## Biaxial strain in the (0001) plane required for a target volume per atom in YSc (WC type)

This memo describes a search for the biaxial strain in the (0001) plane at which YSc (WC type) has a volume per atom of 26.72 Å³, within 0.09 Å³. Each run is a calculation with PBEsol in Quantum ESPRESSO 7.5. Only the settings -2.4, -1.2, 0, +1.2 and +2.4 % can be used for the calculations.

A first run at +2.4 % gives 28.34 Å³.
So far the result is too high. It is known that stretching a crystal usually gives it more volume, and this points to +1.2 % as the next setting. That run gives 27.86 Å³.
A linear estimate from the last two runs puts the target at about −1.6 %. We run the nearest available setting, −1.2 %, and get 26.92 Å³.
The direction was right, but the step was not large enough. A run further on, at −2.4 %, gives 26.46 Å³.
No available setting meets the tolerance. The target of 26.72 Å³ lies between the results for the neighbouring settings −2.4 % and −1.2 %, but neither result is close enough. The nearer one is −1.2 %, at 26.92 Å³. A straight line between the two results reaches 26.72 Å³ at about −1.7 %.